**Screening crystals that contain cadmium for a target formation energy**

The question was which of these 12 crystals that contain cadmium has a formation energy of -1.13 eV/atom, give or take 0.03 eV/atom. I ran the candidates one by one with rev-vdW-DF2 in VASP.

Earlier calculations give the mean nearest-neighbour distance for each candidate:

| candidate | structure | mean nearest-neighbour distance (Å) |
|---|---|---|
| ZnCdBr4 | P2/m | 2.678 |
| ZnCdO2 | P4/nmm | 2.138 |
| Cd2Ge2Te2SeS | Pm | 2.746 |
| CdPbSeS | R3m | 2.836 |
| ZnCd2Se3 | I4/mmm | 2.732 |
| CdGeO2 | Pnma | 1.960 |
| CdSn3O4 | P3m1 | 2.195 |
| Cd4Se3S | P4/mmm | 2.778 |
| CdPbS2 | Cm | 2.689 |
| Cd2TeSe | P4/mmm | 2.946 |
| CdPtCl6 | R-3m | 2.383 |
| CdPbSbCl | P3m1 | 2.958 |

Earlier results help here. For crystals that contain cadmium, those with a larger mean nearest-neighbour distance mostly show a higher formation energy. So the mean nearest-neighbour distance guides the search. The first candidate was CdPbS2. Its formation energy came out at -0.50 eV/atom. That is too high, so I picked a crystal with a smaller mean nearest-neighbour distance: ZnCdO2, at 2.138 Å. It gave -0.94 eV/atom. Too high. Next was CdGeO2, with a smaller mean nearest-neighbour distance of 1.960 Å. The result was -1.13 eV/atom. That matches -1.13 eV/atom within the tolerance. This is the one. It took three runs.